I am searching for the strain along [010] under uniaxial stress that brings the density of MgZnO2 (C2/m) to 5.326 g/cm³, within 0.004 g/cm³. Each run is an r2SCAN+D3(BJ)-ATM calculation in the unnamed code. For this, I am restricted to runs at 0, +1, +2 and +3 %.

First setting tried: 0 %. Result: 5.354 g/cm³. So far the result is too high. I know that stretching a crystal usually lowers its density, so the next setting to try was +2 %. It gave 5.299 g/cm³. A straight line through the last two runs reaches the target at about +1.0 %. The nearest setting available is +1 %, which gives 5.326 g/cm³. This is within tolerance, so the search ends after three runs.